The effective electron mass across crystals of space group I-4 and the search for a target value

Goal: an effective electron mass of 2.0 mₑ, within 0.1 mₑ, among 9 crystals of space group I-4. Method: PBE in VASP 6.6.1, applied to one candidate after another.

The band gap of every candidate is known from earlier calculations. Here they are.

| candidate | band gap (eV) |
|---|---|
| CaTiSnPbO6 | 2.47 |
| Sc2CdS4 | 2.37 |
| BaSrSnPbO6 | 0.48 |
| HfSi4GeN8 | 2.37 |
| MgZnCd2Te4 | 1.09 |
| ZrHfTi2O8 | 3.14 |
| CaMgWMoO8 | 3.13 |
| GeSnO4 | 2.70 |
| Zr2HfGeO8 | 4.13 |

Earlier results on crystals of space group I-4 help here. Where the band gap is larger, the effective electron mass is mostly larger. The next candidate is chosen on this basis. Starting with HfSi4GeN8, we obtain 0.5 mₑ. Below the target, so we move to a larger band gap. ZrHfTi2O8 (3.14 eV) yields 3.8 mₑ. Drawing a straight line through the last two results gives about 2.72 eV for the band gap. Of those left, GeSnO4 (2.70 eV) is nearest: 0.5 mₑ. The linear estimate from the last two results is a band gap of about 2.90 eV. Among the remaining candidates, CaMgWMoO8 is nearest, with 3.13 eV. The result is 2.0 mₑ. This crystal is the one sought. The search took four runs.